### Screening crystals of four elements for a chosen value of effective electron mass

The question is which of 9 crystals of four elements reaches an effective electron mass of 0.359 mₑ within 0.010 mₑ. Each candidate gets its own PBEsol calculation in VASP.

Below is the minimum direct gap of each candidate, taken from earlier calculations.

<table>
<tr><th>candidate</th><th>minimum direct gap (eV)</th></tr>
<tr><td>Sr2Sb2S3O2 (C2/m)</td><td>1.1</td></tr>
<tr><td>TiSiSn2O8 (P3m1)</td><td>3.0</td></tr>
<tr><td>KZr2AlO6 (Pmmm)</td><td>2.3</td></tr>
<tr><td>Y2Sc2InN5 (C2/m)</td><td>1.2</td></tr>
<tr><td>Al5InAs4P2 (Pmm2)</td><td>1.3</td></tr>
<tr><td>Mg3ScGaO6 (R3m)</td><td>2.7</td></tr>
<tr><td>Ga2InBiO6 (R3)</td><td>2.5</td></tr>
<tr><td>Al2AgAuS4 (P222_1)</td><td>1.2</td></tr>
<tr><td>AlInCu2O4 (R-3m)</td><td>1.3</td></tr>
</table>

Earlier results for crystals of four elements show that those with a larger minimum direct gap mostly have a larger effective electron mass. I use this to guide the choice.

The first candidate is Mg3ScGaO6, and its effective electron mass comes out as 0.469 mₑ.

The result is too high. Next is KZr2AlO6, whose minimum direct gap is smaller at 2.3 eV, and it gives 0.611 mₑ.

KZr2AlO6 did not behave as the rule of thumb predicts and moved the value away from the target. I conclude that the minimum direct gap is not everything and continue. To bring the value down I go to a smaller minimum direct gap: Sr2Sb2S3O2 at 1.1 eV gives 0.358 mₑ.

So this is the one, found after three runs.